For LiAgF2 (Pmn2_1) I look for the thickness of a film with (100) faces that brings the electron affinity to 4.165 eV within 0.030 eV. The runs are PBE calculations done in VASP. I can only run calculations at the following settings: 4.7, 6.3, 7.8 and 9.4 Å.

The first run, at 7.8 Å, gives 4.684 eV. The value is above the target. A single run does not tell me the direction, so I try 4.7 Å next and get 4.164 eV. This result lies close enough to 4.165 eV, and the search ends after two runs.